Using rev-vdW-DF2 in CP2K 2026.2, we calculate the formation energy of candidates from a set of 9 crystals that contain molybdenum, one at a time, until one lies within 0.04 eV/atom of -0.68 eV/atom. For every candidate, the mean atomic mass is known beforehand and listed here.

```
candidate            mean atomic mass (u)
ZrMoSn2Se4S4 (P3m1)                 72.39
VMoC (P3m1)                         52.97
TiMoCN (P3m1)                       42.46
Ti2Mo3 (C2/m)                       76.72
TiMoS4 (P-6m2)                      45.34
V2WMo2C5 (R-3m)                     53.77
WMo3Se8 (Pmm2)                      91.95
NbMo3SeS7 (Pm)                      57.01
ReMoTe4 (P2_1/m)                   132.09
```

We can use a trend from earlier results here. For crystals that contain molybdenum, those with a higher mean atomic mass mostly also have a higher formation energy.

Our first candidate, VMoC, gives a formation energy of -0.36 eV/atom. The value is above the target, so we go to a lower mean atomic mass. TiMoCN, with 42.46 u, gives -0.69 eV/atom. That matches the target within the tolerance, and the search ends with this crystal.